I looked for the pressure at which HfCo7 (P4/mmm) has a density of 10.71 g/cm³, allowing 0.01 g/cm³ either way, using PBEsol in the unnamed plane-wave code. Only the settings 0, 0.7, 1.5, 3 and 5 GPa can be run, and no values in between.

The calculation at 3 GPa, the first of the series, gave 10.85 g/cm³.

It is known that pressure raises the density. As the value was too high, the next run used 1.5 GPa, and the result was 10.78 g/cm³.

A linear estimate from the last two runs places the target at about 0.00 GPa. I ran the nearest available setting, 0 GPa, and obtained 10.70 g/cm³.

As this is within the tolerance, no further runs were needed. The search took three runs in total.